This brief records a search among 9 crystals that contain zinc for a volume per atom of 16.5 Å³ (tolerance 0.5 Å³). Each candidate is calculated in turn with VASP at the PBEsol level.

The table below gives the known mean atomic mass for every candidate.

| candidate | structure | mean atomic mass (u) |
|---|---|---|
| MgZn4Cd3O8 | Pm | 46.9 |
| ZnInPt | Imma | 125.1 |
| Zn4Te2SeS | R3m | 78.5 |
| La3Zn2Ag | P-3m1 | 109.2 |
| ZnPbSe2 | R-3m | 107.6 |
| ScZn2 | I4/mmm | 58.6 |
| LiNbZnO4 | P4_122 | 32.7 |
| Zn3CdTe4 | Pm | 102.4 |
| ZnBe3Te4 | R3m | 75.4 |

In earlier results for crystals that contain zinc, the mean atomic mass and the volume per atom mostly rise together, so that a higher mean atomic mass tends to accompany a larger volume per atom. This informs the choice of candidate. The first result, for Zn4Te2SeS, is 24.3 Å³. The value lies above the target. Moving to a lower mean atomic mass, the next choice is LiNbZnO4 (mean atomic mass: 32.7 u), with the result 11.0 Å³. From the last two results, a straight line indicates a mean atomic mass of roughly 51.6 u. MgZn4Cd3O8, whose mean atomic mass of 46.9 u is nearest among those left, gives 13.4 Å³. A linear estimate places the target at a mean atomic mass of about 65.2 u. The closest remaining choice, ScZn2 with 58.6 u, returns 16.4 Å³. This crystal therefore meets the requirement, and the search concludes after four runs.